Among 9 crystals of space group P-6m2 that contain antimony, the question is which has a density of 7.470 g/cm³, within 0.200 g/cm³. To answer it, candidates are calculated in turn with PBEsol in VASP.

Before the search begins, the mean atomic mass is already available for every candidate, as shown below.

```
candidate,mean atomic mass (u)
Mn2SbAs,76.64
In7Sb,115.69
In2BiSb3,133.98
Na3Li3Sb2,41.66
Li2Be2SbAs,38.10
MgZnGeSb2,81.17
Mg14ZnSb,32.96
CaZnGeSb2,84.32
AlSb2P3,60.57
```

Within crystals of space group P-6m2 that contain antimony, the density has mostly been higher where the mean atomic mass is higher, according to earlier results. This rule, limited to crystals of space group P-6m2 that contain antimony, steers the choice of candidates.

We begin with Na3Li3Sb2. Its density comes out as 2.830 g/cm³.

That is too low, so the next candidate has a higher mean atomic mass: In7Sb, with 115.69 u. It gives 7.400 g/cm³.

This is close enough to 7.470 g/cm³, so this crystal is the answer to the search.